The lattice parameter c of SiGe2SnO8 (Imm2) depends on the pressure. The setting at which it reaches 5.8725 Å, within 0.0030 Å, is located here by calculations with MACE-MPA-0 in MACE. Calculations can be performed only at the following settings: 0, 4, 8 and 12 GPa.

A first calculation at 12 GPa yields 5.8327 Å. The value obtained so far is too low. Since pressure usually shortens the lattice parameters, the next run is made at 8 GPa, which gives 5.8530 Å. On a linear estimate from the preceding two runs, the target should be met near 4.2 GPa. The next run is at 4 GPa, the nearest setting available, and gives 5.8729 Å. With 5.8729 Å at 4 GPa, the target is met after three runs.